Which thickness of a film with (001) faces gives HfO2 (P2_1/c) an electron affinity of 2.35 eV, within 0.01 eV? Runs with HSE06@PBE in GPAW are carried out until this is settled. The calculations use structures that had previously been relaxed with PBE. The setup permits calculations at 5.3, 7.9, 10.6 and 13.2 Å, and no other values can be chosen.

At 7.9 Å, the calculation yields 2.33 eV. This lies below the target. A second run at 10.6 Å is needed to establish the direction, and it gives 2.35 eV. This result lies within the tolerance of the target, and the search ends here.